## Screening crystals that contain bismuth for a target volume per atom

The aim is to find, among 12 crystals that contain bismuth, a crystal whose volume per atom is within 0.300 Å³ of 23.694 Å³. Each candidate is calculated in turn with rev-vdW-DF2 in VASP 6.6.1.

The mean atomic mass of each candidate is already known:

```
candidate    structure  mean atomic mass (u)
Sc2BiSbTe6          Pm                 118.6
Bi6Te3Se4S2        P-1                 134.4
Bi4P2Se3         P-3m1                 126.1
VBiCl             P3m1                  98.5
BiSbS4              Cm                  76.5
In2Bi2Te3S3         Pm                 112.7
InBiTe3             Cm                 141.3
Ba2Bi2Se5        P-3m1                 120.8
GaGe2BiTe5        P3m1                 118.0
Ge2Bi3SbTe8         Pm                 136.8
InBi3S6           R-3m                  93.4
GeBiSbSe4           Cm                 102.8
```

Since earlier results for crystals that contain bismuth show that a higher mean atomic mass mostly goes with a larger volume per atom, the choice follows this trend.

For the first candidate, Bi4P2Se3, the volume per atom is 27.162 Å³. This is too high, so a crystal with a lower mean atomic mass follows: In2Bi2Te3S3 (112.7 u), which gives 28.877 Å³. Against the rule of thumb, In2Bi2Te3S3 moved the result away from the target. The mean atomic mass is evidently not the only factor, and the search goes on. A lower mean atomic mass should lower the result, so BiSbS4 (76.5 u) is calculated next, giving 23.625 Å³. This is the crystal sought, and the search ends.